I wanted to know at which pressure the volume per atom of Ba2ZrTiO6 (P4/mmm) reaches 13.644 Å³, within 0.030 Å³. I answered this with calculations using rev-vdW-DF2 in CP2K. My runs can be set up at 0, 2, 4, 6 and 8 GPa and nowhere else.

My first run was at 0 GPa, and the result is 14.113 Å³.

So far the value is too high. Since pressure lowers the volume per atom, I moved to 4 GPa, which gives 13.784 Å³.

The linear estimate from the last two runs is about 5.7 GPa. I used 6 GPa, the nearest setting available, and it gives 13.633 Å³.

The result meets the target of 13.644 Å³ within the tolerance, so the search ends after three runs.